## Screening films with (110) faces for a given electron affinity

The search covers 10 films with (110) faces, with the goal of an electron affinity of 2.282 eV to within 0.090 eV. Candidates are calculated one by one with PBE as implemented in SIESTA. All structures had first been relaxed using PBEsol, and these calculations start from the relaxed geometries. From earlier calculations, the band gap is known for every candidate. The values are shown below.

\begin{tabular}{lrrr}
\hline
candidate & crystal structure & film & band gap (eV) \\
\hline
Y2Sc2InN5(110) & I4mm & 4.7 Å & 0.7 \\
VCrO4(110) & Cmcm & 13.8 Å & 0.2 \\
SiCO4(110) & C222\_1 & 4.4 Å & 6.3 \\
HfGeTe4(110) & Cmc2\_1 & 7.7 Å & 0.6 \\
ZrHfO4(110) & I4\_1/a & 5.4 Å & 2.9 \\
SiGe(110) & zinc blende & 9.8 Å, H-capped & 1.2 \\
Zr3Sn3Se2S10(110) & – & 8 Å, Se at the surface & 0.7 \\
BN(110) & zinc blende & 5.1 Å & 2.5 \\
Mg2ZnSnO4(110) & I4mm & 10.9 Å & 1.7 \\
CsKMnH6(110) & F-43m & 6.0 Å & 2.5 \\
\hline
\end{tabular}

The choice is guided by earlier results for films with (110) faces, in which a larger band gap was mostly accompanied by a smaller electron affinity. Starting with SiGe(110), the search obtains an electron affinity of 3.312 eV. This is too high, so the next candidate should have a larger band gap: ZrHfO4(110), with 2.9 eV. It gives 2.242 eV. That result is within the tolerance, so this is the crystal that was sought.